# Finding the thickness of a film with (0001) faces that gives Ga2O3 (R-3c) the wanted minimum direct gap

We look for the thickness of a film with (0001) faces that gives Ga2O3 (R-3c) a minimum direct gap of 4.69 eV, within 0.02 eV. Each run is an HSE06@PBE calculation in GPAW. The structures used here come from an earlier relaxation with PBEsol, which is another method. You can run the calculation at 6.7, 9, 11.2 and 13.4 Å, but at no other setting.

The search starts at 6.7 Å, with a result of 4.94 eV.

The first run used the setting at one end of the range, and its value is too high. Only settings on one side are left. The next run uses 11.2 Å. It gives 4.59 eV.

Between 6.7 Å and 11.2 Å the target must be crossed. So the next run is at 9 Å. This gives 4.68 eV.

That meets the target of 4.69 eV. No more runs are needed.